The question addressed is which of 15 crystals that contain tellurium has a maximum zone-centre phonon frequency without LO shift of 798.78 cm⁻¹, within 7.00 cm⁻¹. The maximum zone-centre phonon frequency without LO shift is calculated one candidate at a time with LDA in VASP. The following table gives the mean atomic mass, already known, for each candidate.

```
candidate	mean atomic mass (u)
Na2Zn3Te4 (P-43m)	84
Zn3Te2Se (P3m1)	88
Ca2TeS (P-6m2)	60
Mg3Te2Se (P3m1)	68
ZnCd2Hg3Te6 (Cm)	138
ZnCdHg2Te4 (P-42m)	136
TiTe2 (CdI2 type)	101
Cd3HgTe2Se2 (Pmm2)	119
GaIn3Te4 (I422)	116
MgTe (wurtzite)	76
BaCuTeF (P4/nmm)	87
Li5InTeN2 (P4/mmm)	34
SiTe2 (CdI2 type)	94
Mg2GaAgTe4 (I-42m)	92
Mg2TeS (P3m1)	52
```

Among crystals that contain tellurium, a higher mean atomic mass has mostly been found together with a lower maximum zone-centre phonon frequency without LO shift in earlier results. The choice of the next candidate is guided by this.

A first calculation was made for MgTe, giving 268.05 cm⁻¹. To bring the result up, a candidate with a lower mean atomic mass is needed. The next calculation is for Li5InTeN2, with a mean atomic mass of 34 u, and gives 793.98 cm⁻¹. This is the crystal that was looked for, and no further candidates are examined. In total, two runs were required.